# MoP2 (Cmc2_1): mean nearest-neighbour distance controlled by biaxial strain in the (100) plane

For MoP2 (Cmc2_1), the biaxial strain in the (100) plane is sought at which the mean nearest-neighbour distance comes to 2.246 Å (within 0.002 Å). The runs use HSE06 in the unnamed code. Runs are possible only at the following settings: -2, -1, 0, +1 and +2 %.

A first run at 0 % yields 2.256 Å. The result so far is too high. As stretching a crystal usually moves its atoms apart, the search moves to -2 %, which yields 2.231 Å. A straight line through the last two runs reaches the target at about -0.8 %. The nearest available setting is -1 %, which gives 2.245 Å. This matches the target of 2.246 Å within the tolerance, so the search ends after three runs.